Goal: among 11 sheets that contain aluminium, find one whose minimum direct gap is 1.834 eV within 0.080 eV. Calculations use PBE+D3(BJ) in VASP 6.6.1, one crystal at a time. Earlier calculations provide the following values of mean nearest-neighbour distance for the candidates.

\begin{tabular}{lrr}
\hline
candidate & form & mean nearest-neighbour distance (Å) \\
\hline
AlGaO3 & single layer & 1.83 \\
Al2GaInSe6 & 2 layers & 2.44 \\
Al2TeSe & 4 layers & 2.55 \\
AlInCdS4 & single layer & 2.38 \\
Al2PCl & single layer & 2.25 \\
Al2SeS & parallel, Se over S & 2.38 \\
NbAlAs2Br2 & 2 layers & 2.53 \\
AlBiS3 & single layer & 2.42 \\
NbAlBr2N2 & 2 layers & 2.19 \\
Al2SbAs & single layer & 2.60 \\
AlClO & single layer & 2.01 \\
\hline
\end{tabular}

Among sheets that contain aluminium, mean nearest-neighbour distance and minimum direct gap mostly move in opposite directions: a larger mean nearest-neighbour distance tends to mean a smaller minimum direct gap. This guides our choice. We start with Al2TeSe, which gives 1.418 eV. That falls short. A smaller mean nearest-neighbour distance should help, so we take NbAlAs2Br2 with 2.53 Å. It yields 0.491 eV. The result for NbAlAs2Br2 moved away from the target, against the rule of thumb. So the mean nearest-neighbour distance is not all that counts. We continue. Since the result is too low, the next candidate has a smaller mean nearest-neighbour distance: AlInCdS4, at 2.38 Å, giving 1.086 eV. From the last two results, a straight line gives about 2.19 Å for the mean nearest-neighbour distance. We take NbAlBr2N2 (2.19 Å) and get 1.929 eV. A line through the last two points suggests a mean nearest-neighbour distance of roughly 2.21 Å. Among those left, Al2PCl is closest at 2.25 Å and gives 1.833 eV. That is the crystal we were after. The search ends.